At which strain along [010] under uniaxial stress does the volume per atom of ZrNb2MoO8 (Pmm2) reach 10.10 Å³, within 0.01 Å³? Calculations with PBEsol in VASP should answer this. Calculations can be done at -3, -1.5, 0, +1.5 and +3 % and at no other setting.

We start at 0 % and get 10.21 Å³. The value so far is too high. Since stretching a crystal usually gives it more volume, the next setting to try is −3 %. It gives 10.09 Å³.

Good enough. The search is finished. An interpolation between the runs suggests that 10.10 Å³ is hit exactly at about −2.75 %.